To find a crystal among 11 crystals that contain aluminium with a mean nearest-neighbour distance of 2.4357 Å (within 0.0300 Å), candidates were calculated one after another at the r2SCAN+D3(BJ) level using the unnamed plane-wave code.

The table below gives the known mean atomic mass for all candidates.

```
candidate     structure  mean atomic mass (u)
AlBPN             P-6m2                  20.7
NbAl4Mo              P2                  49.5
InAlN2            P-4m2                  42.5
Al3Ga5Se8          P3m1                  66.3
AlInS3              R32                  47.6
AlGa3GeSb2Te         Cm                  85.0
Al4Se3S3           P2/m                  44.1
Al2AsP            P-4m2                  40.0
Ga3AlN4              Pm                  36.5
Al3GaIn4Se12         R3                  77.9
Ca2AlRuO6         Fm-3m                  30.4
```

For crystals that contain aluminium, earlier results indicate that the mean nearest-neighbour distance is mostly larger where the mean atomic mass is higher. We use this to guide the choice. A first calculation for AlGa3GeSb2Te gives 2.5209 Å. Being too high, this led us to a candidate with a lower mean atomic mass, namely Al3GaIn4Se12 (77.9 u), for which the calculation gives 2.5499 Å. The result for Al3GaIn4Se12 runs counter to the rule of thumb and lies further from the target, so the mean atomic mass does not settle the matter by itself. With the result above the target, we turned to Al3Ga5Se8, whose mean atomic mass of 66.3 u is lower, and found 2.4482 Å. This matches the target of 2.4357 Å within the tolerance, so this crystal is the one in question.